Search over thickness of a film with (11-20) faces for a target ionisation energy of GaInP2 (P3m1)

The question is which thickness of a film with (11-20) faces brings the ionisation energy of GaInP2 (P3m1) to 5.74 eV within 0.02 eV. It is answered by runs with r2SCAN in VASP 6.6.1. The available settings are limited to 4, 6, 8 and 10 Å.

The search starts at 4 Å. The result is 5.87 eV. The first run used a setting at one end of the range. Its value was too high. Only settings on one side remain. The next run uses 6 Å. It gives 5.74 eV. This matches the target of 5.74 eV within the tolerance. The search stops here.